At which biaxial strain in its plane does the work function of ReMo3S8 (single layer) reach 4.36 eV, within 0.01 eV? PBE calculations in CP2K are used to find out. No settings other than -1, 0, +1 and +2 % can be run.

A first calculation at 0 % returns 4.25 eV. This is too low, and one run does not show which way to go. A second run at -1 % gives 4.22 eV. The step went the wrong way, so we try the other side, at +1 %, and obtain 4.36 eV. This meets the target within the tolerance, which ends the search.